This search looks for the biaxial strain in the (0001) plane that brings the density of Sb (R-3m) to 6.38 g/cm³, to within 0.01 g/cm³, using r2SCAN calculations in VASP. The set of permitted settings is limited to -1, 0, +1 and +2 %.

The search starts at 0 %, where the result is 6.42 g/cm³. The current value is too high. Since stretching a crystal usually lowers its density, the next run uses +2 %, which gives 6.32 g/cm³. The last two runs define a straight line that meets the target at about +0.8 %. The nearest possible setting, +1 %, yields 6.38 g/cm³. The target of 6.38 g/cm³ is met within the tolerance after three runs.